At which share of Ga replaced by Si does the lattice parameter c of Ga2AsP (R3m) reach 19.045 Å, within 0.010 Å? Calculations with LDA in CP2K 2026.2 answer this. Calculations can be done at 0, 7.14, 12.5 and 25 % and at no other setting.

Starting at 25 %, the result is 18.454 Å.

A value that is too low at the outermost setting leaves a single direction open. The search therefore continues with 12.5 % and obtains 19.010 Å.

The last step went the right way but not far enough, so the next run is at 7.14 %, further on. It gives 19.073 Å.

Both 7.14 % and 12.5 % miss 19.045 Å, although the target lies between their results and no setting exists between them. The best available choice is 7.14 %, which gives 19.073 Å. A linear estimate puts the crossing near 9.5 %.